**Matching a desired mean nearest-neighbour distance within a set of crystals of space group Amm2**

Suppose we need a crystal with a mean nearest-neighbour distance of 2.474 Å, within 0.040 Å, from a set of 10 crystals of space group Amm2. Calculations with PBE in VASP 6.6.1 are done for one candidate after another.

Below we list the mean atomic mass of all candidates, which is already known.

| candidate | mean atomic mass (u) |
|---|---|
| Ba3ZrHfSnO9 | 62.96 |
| Al2GaInAsP3 | 50.79 |
| Ta2Co3Mo3 | 103.32 |
| MgIn | 69.56 |
| Fe2Co2NiPt | 80.55 |
| Y2GaSn2Bi | 115.66 |
| KLiH2O2 | 13.34 |
| Y2GaSn2As | 93.31 |
| Y2GaSn2Sb | 101.12 |
| SrHf2PbO6 | 74.78 |

Earlier results for crystals of space group Amm2 show that those with a higher mean atomic mass mostly have a larger mean nearest-neighbour distance. This guides the choice of the next candidate. A first calculation for Al2GaInAsP3 yields a mean nearest-neighbour distance of 2.421 Å. This is too low, so we turn to a crystal with a higher mean atomic mass: Ba3ZrHfSnO9, with 62.96 u. It gives 2.269 Å. With Ba3ZrHfSnO9 the result moved away from the target, so the mean atomic mass does not account for everything. Since the result is too low, we move to SrHf2PbO6, whose mean atomic mass of 74.78 u is higher. Its result is 2.151 Å. The result for SrHf2PbO6 moved away from the target, against the rule of thumb, so the mean atomic mass is evidently not all that matters. Being below the target, this points to a higher mean atomic mass, so we try Y2GaSn2As at 93.31 u. It yields 2.978 Å. A straight line through the last two results puts the target at a mean atomic mass of about 82.02 u. Of the remaining candidates, Fe2Co2NiPt comes nearest with 80.55 u, and it gives 2.455 Å. This is the crystal that was sought, so the search ends here.